Search over biaxial strain in the (100) plane for a chosen mean nearest-neighbour distance of BaSrTi2O6 (P4/mmm)

Question: at which biaxial strain in the (100) plane does the mean nearest-neighbour distance of BaSrTi2O6 (P4/mmm) reach 2.163 Å, within 0.002 Å? Answered with PBE calculations in VASP 6.6.1. The available settings are -2.4, -1.2, 0, +1.2 and +2.4 %, and no runs can be made at other values.

At 0 % the calculation gives 2.146 Å.

The last result is too low, and stretching a crystal usually moves its atoms apart. The next run therefore uses +2.4 % and gives 2.163 Å.

This meets the target within the tolerance, and no further runs are needed.